# Determination of the strain along the line at right angles to a shortest lattice vector under uniaxial stress at which WMoO6 (single layer) reaches a specified effective electron mass

At which strain along the line at right angles to a shortest lattice vector under uniaxial stress does the effective electron mass of WMoO6 (single layer) come to 0.69 mₑ, to within 0.02 mₑ? Calculations with PBE in VASP are used to answer this. Calculations are available only at the following settings: -2, -1, 0, +1 and +2 %.

The search begins at −2 %, where the result is 0.38 mₑ. At the extreme setting used first, the value was too low. This leaves only the settings on one side to be tried. The run at −1 % gives 0.46 mₑ. The straight line defined by the last two runs meets the target at approximately +1.9 %. The next run is therefore made at +2 %, the nearest available setting, giving 0.68 mₑ. This lies within the tolerance around the target of 0.69 mₑ, and the search ends after three runs.